From 9 crystals of space group P-43m, find one with a lattice parameter a of 5.3451 Å, to within 0.0600 Å. Candidates are calculated singly with LDA in VASP.

The table gives the known mean atomic mass of the candidates:

```
candidate  mean atomic mass (u)
Ga3AlN4                    36.5
ZnCd3S4                    66.4
H4BrN                      16.3
Si3N4                      20.0
Si7Ge                      33.7
GaAl3N4                    25.8
Zn3CdS4                    54.6
MgZn3S4                    43.6
Zn3CdSe4                   78.1
```

Guide for the choice: in earlier results for crystals of space group P-43m, the lattice parameter a is mostly larger where the mean atomic mass is higher.

1. For H4BrN, the first candidate, the calculation gives 3.8803 Å.
2. Too low. Next is Zn3CdS4, chosen for its higher mean atomic mass of 54.6 u, and it gives 5.4187 Å.
3. Since the value is too high, the search moves to a lower mean atomic mass. The choice is Ga3AlN4 (36.5 u), which gives 4.4333 Å.
4. Below the target: a higher mean atomic mass is needed, and MgZn3S4, at 43.6 u, gives 5.3674 Å.

The search therefore ends here, after four runs, with the crystal that reaches 5.3451 Å.